A search was made for the strain along [1-100] under uniaxial stress that brought the minimum direct gap of W4Te7Se (P3m1) to 1.10 eV, within 0.01 eV, using calculations with HSE06@PBE in GPAW. The calculations used structures that had previously been relaxed with rev-vdW-DF2. No settings other than -3, -2, -1 and 0 % could be used for the runs.

The first run, at 0 %, gave 1.04 eV. Since the first run already lay at an end of the range and fell below the target, the remaining choices lay on a single side. The search moved to -2 %, where the result was 1.15 eV. A linear estimate put the target at approximately -1.1 %. The closest setting that could be used was -1 %, where the result was 1.10 eV. The value was within the tolerance, so the search concluded after three runs.